At which biaxial strain in its plane does the film height of WMoSe4 (single layer) reach 3.283 Å, within 0.005 Å? This is answered here by calculations with PET-MAD-S 1.6 in UPET. The runs were limited to -2, -1, 0, +1 and +2 %, and any answer has to be chosen from among these settings.

The search starts at -2 %, and the value there is 3.351 Å. The search began at one boundary of the settings, where the value proved too high. Moving to the only side left, it tries -1 % and finds 3.326 Å. From the last two runs, a linear estimate places the target at roughly +0.7 %. The next run is at +1 %, the closest available setting, and yields 3.281 Å. This meets the target within the tolerance, and the search stops after three runs.